Which of the crystals of space group I-42m has the wanted band gap

Search over 12 crystals of space group I-42m. Target band gap: 1.7 eV within 0.2 eV. Each candidate is a separate r2SCAN+D3(BJ) calculation in VASP 6.6.1. Known mean nearest-neighbour distances from earlier calculations, listed by candidate:

```
candidate   mean nearest-neighbour distance (Å)
Hg4Te3Se                                 2.7407
KAg2PS4                                  2.3199
AlPO4                                    1.5931
Hg4Te3S                                  2.6763
Ag2HgSiTe4                               2.6285
Au2HgSiTe4                               2.6292
ZnGa2S4                                  2.2899
Cu2HgSiTe4                               2.5820
RbAg2PS4                                 2.3308
NaAg2PS4                                 2.2630
K6ZnCdH10                                2.1534
LiAg2PS4                                 2.2204
```

Known trend for crystals of space group I-42m: as mean nearest-neighbour distance rises, band gap mostly falls. The choice of candidates follows this.

NaAg2PS4 is calculated first. It gives 2.1 eV.

The result is above the target. RbAg2PS4 has a larger mean nearest-neighbour distance (2.3308 Å) and is tried next. It gives 1.6 eV.

The target was 1.7 eV. This crystal meets it. No further candidates are needed.